## Finding the pressure at which TaNb3AsP3 (Cm) reaches a given lattice parameter b

The task is to determine at which pressure the lattice parameter b of TaNb3AsP3 (Cm) comes to 3.2975 Å within 0.0040 Å. Each run is an r2SCAN calculation in VASP 6.6.1. Only the settings 0, 5, 10, 15 and 20 GPa are open to calculation, so the search proceeds over this list alone.

A first calculation at 0 GPa yields 3.3540 Å.

So far the value is too high. Since pressure usually shortens the lattice parameters, the next setting should lie on the side that corrects this, and we therefore try 10 GPa, which gives 3.3093 Å.

We are closer but not yet there, so we continue in the same direction to 20 GPa, where we find 3.2724 Å.

From a linear estimate through the last two runs, the target should lie near 13.2 GPa. The closest setting on offer is 15 GPa, which gives 3.2901 Å.

The target of 3.2975 Å falls between the results for 10 GPa and 15 GPa, two neighbouring settings, and neither of these results lies within the tolerance. The nearer is 15 GPa, at 3.2901 Å. If the result changed linearly between the two settings, the target would be reached at about 13.1 GPa.